Exercise: find the biaxial strain in the (010) plane for which the band gap of GaInO3 (C2/m) equals 2.9 eV to within 0.1 eV. We use HSE06@PBE, as implemented in GPAW 26.7.0. Before these calculations, all structures had been relaxed with PBEsol. The calculations are limited to the settings 0, +1.5, +3 and +4.5 %.

At +3 %, the calculation gives 3.1 eV.

That is too high. A single point does not show the trend. A run at 0 % gives 3.4 eV.

We draw a straight line through the last two results. It meets the target near +5.0 %. We run at +4.5 %, the closest setting, and get 2.9 eV.

This is within the tolerance. The search ends here.